This search looks for the pressure that gives Li2MgSb2O7 (I4/mmm) a change in volume per atom of -2.9 %, with a tolerance of 0.4 %. All runs use PBE in VASP. The available settings are limited to 3, 6, 9 and 12 GPa.

The run at 9 GPa comes first and gives -8.2 %. With the result too low and only one run so far, a second is made at 3 GPa: -2.9 %. This is within the tolerance. The search ends after two runs.